For GaCo (CsCl type), we look for the biaxial strain in the (001) plane giving a volume per atom of 11.41 Å³, accepting results within 0.01 Å³. The calculations use PBEsol in SIESTA. The permitted settings are fixed at -4.5, -3, -1.5 and 0 %, and no other values can be requested.

A first calculation at 0 % returns 11.58 Å³.
At this point the result is too high. It is known that stretching a crystal usually gives it more volume, so the search moves to −3 %, obtaining 11.48 Å³.
A straight line through the last two runs reaches the target at about −5.1 %. The nearest available setting is −4.5 %, which gives 11.41 Å³.
The result is close enough to 11.41 Å³, and the search stops here after three runs.

The following table records each of the runs in turn, from first to last.

```
strain (%)  volume per atom (Å³)
0                          11.58
−3                         11.48
−4.5                       11.41
```